Calculations with PBE+D3(BJ) in VASP determine the strain along [1-100] under uniaxial stress at which the minimum direct gap of WS2 (P6_3/mmc) comes to 1.83 eV, within 0.01 eV. Settings other than 0, +1.5, +3 and +4.5 % are not available.

The first run, at +4.5 %, gives 1.58 eV. The first run sat at one end of the settings and fell short of the target. Only one side is left to search, so +1.5 % comes next, with 1.76 eV. A straight line through the last two runs reaches the target at about +0.3 %. The nearest available setting, 0 %, gives 1.83 eV. The target 1.83 eV is met within the tolerance, which ends the search after three runs.